Screening crystals that contain chromium for a target maximum instantaneous d-shell moment

The target is a maximum instantaneous d-shell moment of 2.317 μB ± 0.080 μB. Among 11 crystals that contain chromium, candidates are calculated one by one using PBEsol+DMFT (w2dynamics). Input structures were relaxed with r2SCAN in a separate step. The DMFT results are for the paramagnetic state at 600 K. Earlier calculations give the maximum lasting d-shell moment of each candidate:

```
candidate    structure  max. lasting moment of a d shell (μB)
MnCr3Co4Ge4       C2/m                                    3.2
CrPd3Pt             Cm                                    4.0
Cr3Ge         P6_3/mmc                                    0.3
CrCo5             Amm2                                    0.5
Cr2Pd3Pt5           Pm                                    3.8
Cr2AlN        P6_3/mmc                                    1.8
CrP2              C2/m                                    0.1
CrWAsO          P4/nmm                                    3.5
TiCrN2          P4/mmm                                    2.5
CrBr2           rutile                                    4.0
CrCoGe        P6_3/mmc                                    2.9
```

Candidates are ordered using a trend found earlier for crystals that contain chromium, in which a larger maximum lasting d-shell moment mostly goes with a larger maximum instantaneous d-shell moment. Starting with TiCrN2, the maximum instantaneous d-shell moment is 2.836 μB. This is above the target, so the next candidate has a smaller maximum lasting d-shell moment: Cr2AlN, with a maximum lasting d-shell moment of 1.8 μB. It gives 2.608 μB. Assuming a straight line through the last two results, the target lies at a maximum lasting d-shell moment of about 0.9 μB. CrCo5 (0.5 μB) is closest and yields 2.150 μB. The search concludes with a negative result. From the values obtained and the guiding rule, the maximum lasting d-shell moment of the sought crystal is bounded by 0.5 μB and 1.8 μB. No untried candidate falls between these bounds. The closest result, 2.150 μB, was obtained for CrCo5, after three runs in total.